Finding the strain along [001] under uniaxial stress at which TiSiN2O (Cc) reaches a target volume per atom

Goal: find the strain along [001] under uniaxial stress that gives TiSiN2O (Cc) a volume per atom of 14.023 Å³, to within 0.006 Å³. Method: PBEsol in the unnamed plane-wave code. The available settings are -1, -0.5, 0, +0.5 and +1 %. No other values can be run.

At 0 %, the first run gives 14.090 Å³. The current result is too high. We know that stretching a crystal usually gives it more volume. So we move to -1 %. The result there is 14.025 Å³. That is close enough to 14.023 Å³. We stop here.